The aim is to identify, among 14 crystals that contain palladium, a crystal whose mean nearest-neighbour distance is 2.763 Å to within 0.020 Å. Candidates are calculated one after another with PBEsol using VASP 6.6.1.

The mean atomic mass, known for all candidates, is given in the table below.

\begin{tabular}{lrr}
\hline
candidate & structure & mean atomic mass (u) \\
\hline
Pd3Sn & Pmmn & 109 \\
ZrPd3 & Cu3Au type & 103 \\
Fe2Ni2Pd3Pt & Pmm2 & 93 \\
CoNiPd & P3m1 & 75 \\
Ba2ZrPdO6 & Fm-3m & 57 \\
LiPd3 & Cu3Au type & 82 \\
BaPd2AsP & P4/mmm & 91 \\
FePdSn2 & P6/mmm & 100 \\
FeCoNi3Pd3 & P-4m2 & 76 \\
Fe2NiPd & P3m1 & 69 \\
ZnPd & P4/mmm & 86 \\
ZrTiPd2Si4 & Pm & 58 \\
Pd3AsP & Pmm2 & 85 \\
LiZrAlPd & F-43m & 58 \\
\hline
\end{tabular}

For crystals that contain palladium, earlier results indicate that mean atomic mass and mean nearest-neighbour distance mostly rise together. Candidates with a higher mean atomic mass are therefore expected to have a larger mean nearest-neighbour distance.

The first candidate is Ba2ZrPdO6, with a mean nearest-neighbour distance of 2.180 Å.

This result is too low. A crystal with a higher mean atomic mass is therefore next. This is Pd3Sn, with a mean atomic mass of 109 u. It gives 2.773 Å.

This value lies within the tolerance, which identifies the crystal sought. The search stops after two runs.